# Screening crystals of space group Pm that contain arsenic by minimum direct gap

Calculations with PBEsol in Quantum ESPRESSO 7.5 are used to find which of 13 crystals of space group Pm that contain arsenic has a minimum direct gap of 0.194 eV, within 0.040 eV. They are made for one candidate at a time. Previous calculations provide the formation energy for all candidates. They are shown in the table that follows.

```
candidate,formation energy (eV/atom)
Ga6SbAsP4,-0.31
Al2Ga2SbAs3,-0.30
AlGa2InAs4,-0.30
Al6Sb2AsP3,-0.35
Y2GaAsN4,-0.76
AlGaAsP,-0.42
Al2Ga2As3P,-0.39
Al6AsP5,-0.55
Al5Ga2InAs6P2,-0.39
YAlGa2As4,-0.40
Al6SbAsP4,-0.44
AlGa2BAs4,-0.14
AlGa3SbAs3,-0.27
```

In earlier results for crystals of space group Pm that contain arsenic, the crystals whose formation energy is higher mostly have a minimum direct gap that is smaller. This trend guides the choice. The search starts with AlGa3SbAs3. Its minimum direct gap is 0.287 eV. Since the value is too high, the next candidate is AlGa2BAs4, with a higher formation energy of -0.14 eV/atom. Its result is 0.183 eV. Its result lies within the tolerance of the target, so this is the crystal sought, found after two runs.